The aim was a lattice parameter c of 7.00 Å for VCuBr2F (P2/m), within 0.01 Å, by adjusting the pressure. All runs were PBEsol calculations in GPAW. The calculations can only be run at 0, 2.5, 5 and 10 GPa.

To begin with I did a run at 10 GPa and got 6.95 Å. So far the value had come out too low. As pressure usually shortens the lattice parameters, the sensible next step was 2.5 GPa, and that run gave 7.00 Å. That falls within the tolerance, so no further runs were needed.